Target: a volume per atom of 13.169 Å³ for TaVSiC (R3m), within 0.010 Å³. Parameter: biaxial strain in the (0001) plane. Method: PBE in GPAW. Runs are limited to 0, +0.75, +1.5 and +2.25 %.

The search starts at 0 %, with a result of 13.004 Å³. Stretching a crystal usually gives it more volume, and the value so far is too low. The next run accordingly uses +0.75 % and yields 13.088 Å³. The linear estimate is +1.47 %. The next run is therefore at +1.5 %, and it gives 13.171 Å³. The deviation from the target is within the tolerance, which ends the search.

The table below gives the complete sequence of runs.

| strain (%) | volume per atom (Å³) |
|---|---|
| 0 | 13.004 |
| 0.75 | 13.088 |
| 1.5 | 13.171 |